The aim is to set the thickness of a film with (110) faces so that AlCu (P4/mmm) reaches a work function of 4.42 eV, to within 0.01 eV. Calculations with PBE in VASP 6.6.1 are used for this. Runs are only possible at 4.1, 6.2, 8.2 and 10.3 Å.

At 4.1 Å, the starting point, the value is 4.32 eV. The first setting was the outermost one available. Its value was too low. So the remaining choices all lie on one side. We try 8.2 Å next and obtain 4.44 eV. Somewhere between 4.1 Å and 8.2 Å the target is reached. The next run, at 6.2 Å, gives 4.42 eV. The target is met, so the search finishes.